## Finding a desired elastic constant C12 among crystals that contain copper

This search covers 14 crystals that contain copper. We seek an elastic constant C12 of 39 GPa within 3 GPa. Each candidate is calculated in turn with PET-OMat-S in UPET. For each candidate, the volume per atom is known from earlier calculations. The values are as follows.

```
candidate	structure	volume per atom (Å³)
LaCeCu4	F-43m	17.9
YCu	CsCl type	20.9
In4CuAu	P4/mmm	23.2
Nb2CoCuSn2	P3m1	17.2
Mn2Cu2SbAs	P4mm	15.0
LaCu3Sn2	P6/mmm	20.2
CuBr	zinc blende	23.2
NaLiCu2Te2	P-3m1	21.3
RbInCuN2	P-4m2	20.3
CuAsTe2	P-4m2	28.9
CrCuAsI	R3m	22.7
CuCl	zinc blende	19.7
TiAlCu	I4mm	14.6
Cu2AgGe	Heusler	14.6
```

The choice follows a trend from earlier results for crystals that contain copper: where the volume per atom is larger, the elastic constant C12 is mostly lower.

We start with Nb2CoCuSn2. It gives 119 GPa. Since the value is too high, we try In4CuAu. Its volume per atom of 23.2 Å³ is larger. The result is 35 GPa. By a straight line through the last two points, the target lies near a volume per atom of 22.9 Å³. We take CrCuAsI, with 22.7 Å³, and obtain 34 GPa. The value for CrCuAsI moved away from the target. Thus volume per atom is not the only factor. We go on. Since the value is too low, we try YCu. Its volume per atom of 20.9 Å³ is smaller. The result is 49 GPa. A straight line gives about 22.1 Å³ for the volume per atom. Among the remaining crystals, NaLiCu2Te2 (21.3 Å³) is nearest. The result is 37 GPa. The tolerance is met. The search is complete after five runs.